Which of 12 crystals of space group Cm has a shear modulus of 39.16 GPa, within 4.00 GPa, is determined by calculating the shear modulus of one candidate at a time with GFN1-xTB in tblite 0.8.0. Values of volume per atom for the candidates, as obtained in earlier calculations, are collected below.

<table>
<tr><th>candidate</th><th>volume per atom (Å³)</th></tr>
<tr><td>Al7As3P4</td><td>21.45</td></tr>
<tr><td>NbSi3Ge2C2</td><td>15.35</td></tr>
<tr><td>Ga4In2As3P3</td><td>23.76</td></tr>
<tr><td>Al3Ga3As4P2</td><td>22.41</td></tr>
<tr><td>Si3SnC4</td><td>11.73</td></tr>
<tr><td>Al3Ga3SbAs3P2</td><td>23.05</td></tr>
<tr><td>Al4Ga2As5P</td><td>22.22</td></tr>
<tr><td>AlB3P2N2</td><td>10.49</td></tr>
<tr><td>Si7Ge4Sn3</td><td>24.49</td></tr>
<tr><td>AlGa2In3As3P3</td><td>24.10</td></tr>
<tr><td>B4AsP3</td><td>12.26</td></tr>
<tr><td>TaSi3Ge3C</td><td>19.00</td></tr>
</table>

Earlier results for crystals of space group Cm show that those with a larger volume per atom mostly have a lower shear modulus. This guides the choice of candidates.

The first calculation, for Ga4In2As3P3, gives 31.01 GPa.

As the result lies below the target, Al3Ga3As4P2 is chosen next for its smaller volume per atom of 22.41 Å³. It yields 32.29 GPa.

A straight line through the last two results places the target at a volume per atom of about 15.16 Å³. Of the remaining candidates, NbSi3Ge2C2 comes closest, at 15.35 Å³, and gives 38.33 GPa.

The value is within the tolerance of the target, so this is the crystal that was looked for, and three runs were needed.